The aim is the biaxial strain in the (001) plane at which Pd2SiGe (Pmn2_1) has a volume per atom of 15.575 Å³, within 0.020 Å³. Runs with r2SCAN in VASP are used to find it. The available settings are limited to -0.75, 0, +0.75 and +1.5 %.

The search starts at 0 %, which gives 15.463 Å³. So far the value was too low. The next setting, +1.5 %, lies on the side indicated by the fact that stretching a crystal usually gives it more volume. Its result was 15.699 Å³. By a straight line through the two latest values, the target lies at about +0.71 %. At +0.75 %, the nearest setting, the result is 15.580 Å³. The target of 15.575 Å³ is met within the tolerance, and the search is complete.